### Screening crystals that contain palladium by Young's modulus

Calculations with MACE 0.3.16, using MACE-MPA-0, are performed candidate by candidate in order to find which of 11 crystals that contain palladium has a Young's modulus of 140 GPa, within 6 GPa. Previous calculations provide the volume per atom for all of the candidates. These values are given below.

```
candidate    structure  volume per atom (Å³)
Ti3NiPd2Ge3       Amm2                  15.2
PdPtSiGe        P2_1/m                  15.8
Ni3PdSi4            R3                  11.9
CoNiPd           P-6m2                  12.8
Co3PdSi3Ge          Pm                  12.8
Ni4Pd             R-3m                  12.0
Ni2PdPt           Pmmm                  13.3
NiPd         NiAs type                  13.4
CuPdSn2           Pnnm                  20.1
Al2Cd3HgPd2         Pm                  19.5
V6PdPt            Pm-3                  13.8
```

Earlier results for crystals that contain palladium show that those with a larger volume per atom mostly have a lower Young's modulus, and this guides the choice of candidate.

For CoNiPd, the first crystal calculated, the Young's modulus is 187 GPa.

As the result exceeds the target, the next candidate should have a larger volume per atom. Ti3NiPd2Ge3, with 15.2 Å³, yields 170 GPa.

A linear estimate places the target at a volume per atom of about 19.4 Å³, and the remaining candidate nearest to it is Al2Cd3HgPd2, whose volume per atom is 19.5 Å³. Its result is 50 GPa.

On a linear estimate from the last two results, the target corresponds to a volume per atom of roughly 16.3 Å³. The closest remaining candidate is PdPtSiGe, at 15.8 Å³, which yields 144 GPa.

As the value lies within the tolerance of the target, this crystal is the one sought, found after four runs.